**Zn2CdHgS4 (P3m1): setting the volume per atom by pressure**

At which pressure does Zn2CdHgS4 (P3m1) reach a volume per atom of 21.85 Å³, to within 0.10 Å³? This is settled by PBE calculations run in GPAW. Runs can be done at 0, 2, 4, 6 and 8 GPa only.

Run 1, at 0 GPa, comes out at 23.20 Å³. Current result is too high, and pressure lowers the volume per atom. That points to 4 GPa, which comes out at 21.84 Å³. That is within tolerance, so the search stops here.